Which of 9 crystals with the zinc-blende structure that contain arsenic comes to a lattice parameter a of 4.819 Å, within 0.040 Å, was determined through successive PBE calculations in GPAW, one candidate per run. For all candidates, the mean atomic mass is known beforehand, as shown below.

| candidate | mean atomic mass (u) |
|---|---|
| TaAs | 127.94 |
| AlAs | 50.95 |
| GaAs | 72.32 |
| InAs | 94.87 |
| BAs | 42.87 |
| TlAs | 139.65 |
| LaAs | 106.92 |
| NiAs | 66.81 |
| TiAs | 61.39 |

Earlier results for crystals with the zinc-blende structure that contain arsenic show that those with a higher mean atomic mass mostly have a larger lattice parameter a, and this trend guided the choice. For TlAs, the first crystal calculated, the lattice parameter a is 6.341 Å. The result lies above the target, and the search moves to a lower mean atomic mass. For AlAs (50.95 u) the calculation yields 5.736 Å. Too high a value calls for a lower mean atomic mass, so BAs, with 42.87 u, follows and gives 4.815 Å. Its result meets the target of 4.819 Å within the tolerance, which identifies it as the crystal sought.